# A crystal with the wanted electron affinity, picked from films that contain bromine

We want a crystal with an electron affinity of 1.362 eV, within 0.100 eV, from a list of 10 films that contain bromine. Method: HSE06, program: Quantum ESPRESSO 7.5, one candidate per run. Structures come from an earlier relaxation with PBEsol.

Each candidate's band gap is known from previous calculations and listed below.

```
candidate          crystal structure                               film  band gap (eV)
Li2BrF(11-20)                      –              8 Å, F at the surface          5.929
LiAg2BrCl2(11-20)               P3m1                              5.8 Å          3.225
CsBr(001)                  rock salt                             14.4 Å          5.318
LiBr(10-10)                 wurtzite                             14.3 Å          6.018
Si4Br(0001)                        –  13 Å, H-capped, Br at the surface          1.235
RbBr(110)                  rock salt                             14.5 Å          4.898
Sr4H7Br(001)                       –            14 Å, Br at the surface          4.320
Li2IBr(11-20)                      –              8 Å, I at the surface          5.679
Ba2BrCl3(001)                      –             9 Å, Br at the surface          6.196
Li2BrCl(11-20)                     –             8 Å, Cl at the surface          6.435
```

Earlier work on films that contain bromine suggests a rule of thumb: where the band gap is larger, the electron affinity is mostly smaller. We follow it here. First candidate: CsBr(001), with an electron affinity of 1.082 eV. Too low, so we chose RbBr(110), with a smaller band gap of 4.898 eV. It gives 1.351 eV. That matches 1.362 eV within the tolerance, so this is our crystal.